### Finding the biaxial strain in the (001) plane that gives MgZnAl4O8 (F-43m) a chosen density

This section looks for the biaxial strain in the (001) plane that gives MgZnAl4O8 (F-43m) a density of 3.95 g/cm³, allowing a tolerance of 0.01 g/cm³. The calculations were carried out with PBEsol in GPAW 26.7.0. It should be said that runs could only be carried out at 0, +1.2, +2.4 and +3.6 %, and no intermediate settings were considered.

Starting at 0 % gives a value of 4.04 g/cm³.

It is known that stretching a crystal usually lowers its density. As the result up to this point was too high, this pointed towards +1.2 %, which gave 4.00 g/cm³.

A linear estimate based on the last two runs gives about +2.7 %. The nearest available setting is +2.4 %, and there the result is 3.96 g/cm³.

This is close enough to 3.95 g/cm³ to meet the tolerance, and so the search ended.

The following table brings together all of the runs, listed in the order they were completed.

```
strain (%),density (g/cm³)
0,4.04
1.2,4.00
2.4,3.96
```